Using LDA in FLEUR, we vary the biaxial strain in the (001) plane for BaZrO3 (cubic perovskite) until its minimum direct gap comes to 3.054 eV, within 0.020 eV. We took the structures as relaxed with PBE and did not relax them again. Only the settings 0, +1.5, +3 and +4.5 % are available for runs.

At +1.5 %, the first result is 3.167 eV. We are above the target and cannot yet tell which way to move, so we run at +3 %. The result is 3.059 eV. This meets the target of 3.054 eV within the tolerance, so no further runs are needed. In total the search took two runs.